Question: at which biaxial strain in the (001) plane does the strain normal to the plane of Pt2SiGe (Pmc2_1) reach -1.95 %, within 0.20 %? Answered by calculations with PBE in GPAW 26.7.0. Runs can be made only at -2, -1, +1 and +2 %.

At -1 %, the first run gives 1.14 %.

It is known that a crystal that is stretched in a plane usually gets thinner across it. With the value too high, the search moves to +2 %, which gives -1.93 %. This is within the tolerance, and the search ends.